The mean nearest-neighbour distance of Ta4PtSnC4 (P3m1) as a function of pressure

At which pressure does Ta4PtSnC4 (P3m1) reach a mean nearest-neighbour distance of 2.1274 Å, within 0.0007 Å? We answer this with PBEsol calculations in VASP. Any run has to use one of 0, 1.5, 3 and 4.5 GPa.

Starting at 1.5 GPa, the calculation yields 2.1317 Å. The value so far is too high. Since pressure usually brings the atoms closer together, the next run uses 3 GPa, which gives 2.1271 Å. That is close enough to the target of 2.1274 Å, and the search stops here.